Density of states at the Fermi level of crystals that contain manganese: search for a target value

Calculations with PBE in VASP 6.6.1 determine the density of states at the Fermi level of 13 crystals that contain manganese, one at a time, until one comes to 1.46 states/eV per atom, within 0.04 states/eV per atom.

The mean atomic mass is already known for each candidate:

```
candidate	structure	mean atomic mass (u)
Mn3CrTe4	C2/m	90.90
MnCo2	CdI2 type	57.60
Mn2AlGa	Pmmm	51.65
TiMn2BiO6	R3	46.27
ZrMnAlCo	F-43m	58.02
LuMn2Sb2	P-3m1	105.67
MnSe	NiAs type	66.95
MnWSb2	P-3m1	120.57
Mn3CoNi2P3	Amm2	48.23
MnNi4Pd2Pt	Pmmm	87.20
Mn3Ni3AsP2	P-62m	53.08
MnFe4Pd2Pt	Pmmm	85.78
TiTaMn2O6	R3	43.47
```

The choice among crystals that contain manganese is guided by earlier results. Within crystals that contain manganese, a higher mean atomic mass mostly comes with a higher density of states at the Fermi level. First, Mn3Ni3AsP2 is calculated: 0.79 states/eV per atom. This is too low, so a crystal with a higher mean atomic mass is next: MnNi4Pd2Pt, at 87.20 u. It gives 1.45 states/eV per atom. This is the crystal sought. The search took two runs.